The target is a maximum zone-centre phonon frequency without LO shift of 620.3 cm⁻¹, with a tolerance of 20.0 cm⁻¹, and the candidates are 10 crystals that contain antimony. Their maximum zone-centre phonon frequency without LO shift is calculated individually with PBEsol in GPAW 26.7.0. Earlier calculations provide the volume per atom for all candidates. These values are collected below.

```
candidate,volume per atom (Å³)
Al2GaSb2As (Imm2),26.870
InAuSb2 (P3m1),30.872
InSb (zinc blende),34.257
AlTlSb2 (P-4m2),32.468
PbSb (P4/mmm),30.257
AlGa2Sb3 (I-4m2),28.740
Fe3Sb (Cu3Au type),13.376
AlBSb2 (R3m),23.222
GaBSbAs (Pmm2),20.332
GaB2SbAs2 (I-4m2),17.952
```

The selection relies on a trend found earlier for crystals that contain antimony: a larger volume per atom mostly accompanies a lower maximum zone-centre phonon frequency without LO shift.

For InSb, the first candidate, the calculation gives 173.8 cm⁻¹.

Being below the target, the result points to a crystal with a smaller volume per atom. For GaB2SbAs2, with 17.952 Å³, the calculation gives 617.6 cm⁻¹.

The crystal thus meets the target of 620.3 cm⁻¹, and no further candidate is examined.